Searching crystals that contain niobium for a chosen formation energy

The task is to find which of 10 crystals that contain niobium comes to a formation energy of 0.56 eV/atom, allowing 0.10 eV/atom. The candidates are calculated with PBEsol in GPAW, one at a time.

The following table shows the volume per atom of the candidates, which is known from earlier calculations.

```
candidate  structure  volume per atom (Å³)
NbCo2Ag        Pm-3m                13.550
Nb4P2O         P-6m2                15.334
Sr2NbAlO6       I4/m                11.729
YNb        CsCl type                22.378
ScNbO4         P-4m2                10.362
Zr2NbCN2        I4mm                11.576
Zr2TaNbN4       Pmm2                11.011
K2NbSbO6       Fm-3m                12.506
NbMoSiC         P3m1                12.931
TaNb       CsCl type                17.582
```

For crystals that contain niobium, previous calculations suggest that a larger volume per atom usually goes together with a higher formation energy. The search made use of this trend.

The search starts with K2NbSbO6, which gives −2.14 eV/atom. This is too low, so the next candidate has a larger volume per atom: YNb, with 22.378 Å³. It gives 0.59 eV/atom. The result is within the tolerance, which means this crystal is the answer, found after two runs.